## Searching crystals that contain oxygen for a given volume per atom

The task is to find, among 10 crystals that contain oxygen, one whose volume per atom is 9.2 Å³ within 0.4 Å³. The volume per atom comes from PBE calculations in the unnamed code, run for one candidate at a time. Every candidate has a known mean atomic mass, shown in the following table.

```
candidate       structure  mean atomic mass (u)
CdO5               P6/mmm                 32.07
Sn2PbO2              P3m1                 95.32
Zr7O16                 P1                 38.89
Nb2SiO2          P6_3/mmc                 49.18
TiSn3O8              Immm                 44.33
AlO2               P4/mmm                 19.66
MnO              P6_3/mmc                 35.47
Hf2Pd2Se2Br2O3       P6mm                 85.05
SrO               WC type                 51.81
Zr2Ta3O2           P4/mmm                108.19
```

Earlier results for crystals that contain oxygen show that those with a higher mean atomic mass mostly have a larger volume per atom. That guides the choice of the next candidate.

The first candidate is Sn2PbO2, with a volume per atom of 23.0 Å³.

The result is above the target, so I moved to a crystal with a lower mean atomic mass, namely AlO2 at 19.66 u. It gives 9.3 Å³.

That result is within the tolerance of the target, so this is the crystal the search was after.